Crystals with the fluorite structure screened by maximum zone-centre phonon frequency without LO shift

Task: among 16 crystals with the fluorite structure, find one whose maximum zone-centre phonon frequency without LO shift is 1381 cm⁻¹, within 40 cm⁻¹. The maximum zone-centre phonon frequency without LO shift comes from PBEsol calculations in VASP 6.6.1, done one at a time.

The table below gives the mean nearest-neighbour distance of every candidate, taken from earlier calculations.

```
candidate  mean nearest-neighbour distance (Å)
SiPb2                                   3.0255
ErH2                                    2.2288
IrSi2                                   2.4581
PtSn2                                   2.7962
CaBr2                                   3.0512
CdF2                                    2.3366
VO2                                     2.0338
SiGe2                                   2.6584
BeF2                                    1.9565
BaCl2                                   3.1463
BaF2                                    2.6753
GeSn2                                   2.9716
HgF2                                    2.4025
VH2                                     1.8035
SrCl2                                   2.9950
PtGe2                                   2.5970
```

Previous results for crystals with the fluorite structure suggest a link: a larger mean nearest-neighbour distance mostly comes with a lower maximum zone-centre phonon frequency without LO shift. The choice of candidates follows this.

1. The first calculation, for BaF2, gives 246 cm⁻¹.
2. That is too low, so the next candidate has a smaller mean nearest-neighbour distance: VH2, with 1.8035 Å. It gives 1383 cm⁻¹.

This crystal is the one that was looked for, and the search ends after two runs.